### Finding the strain along [0001] under uniaxial stress at which Cd6TeSe5 (R3) reaches a given band gap

Consider Cd6TeSe5 (R3). Calculations with PBE0@PBE in GPAW 26.7.0 are used to find the strain along [0001] under uniaxial stress at which its band gap equals 2.072 eV, to within 0.007 eV. Before these calculations, the structures were relaxed with PBEsol, a different method. The setting cannot be varied freely here, because results can be obtained at 0, +1, +2 and +3 % and at no other values.

A first calculation at 0 % yields 2.115 eV.

The value from the first run, made at an extreme setting, is too high. Because no setting lies further out on that side, the search must turn toward the others, and the next run, with +2 %, gives 2.027 eV.

The straight line through the two latest runs meets the target at about +1.0 %. Taking the nearest available setting, +1 %, we find 2.073 eV.

This is within the tolerance of the target, so the search ends here.

The table below lists all the runs described above, in the order in which they were made.

```
strain (%)  band gap (eV)
0                   2.115
2                   2.027
1                   2.073
```